We want to find the biaxial strain in the (0001) plane at which ZnNiSn2 (P-3m1) has a Fermi velocity of 9.05 ×10⁵ m/s, give or take 0.01 ×10⁵ m/s. To get there, we run r2SCAN in the unnamed code. We can only run it at -3, -2, -1 and 0 %, so those are the settings to pick from.

Starting at 0 %, we get 9.19 ×10⁵ m/s. Here the first run already used the outermost setting and landed too high. With only one side left to try, we take -1 %, and the result is 9.18 ×10⁵ m/s. We're getting closer, but we need to go further. At -3 % we get 9.05 ×10⁵ m/s. This is close enough to 9.05 ×10⁵ m/s, within the tolerance, so the search is done after three runs.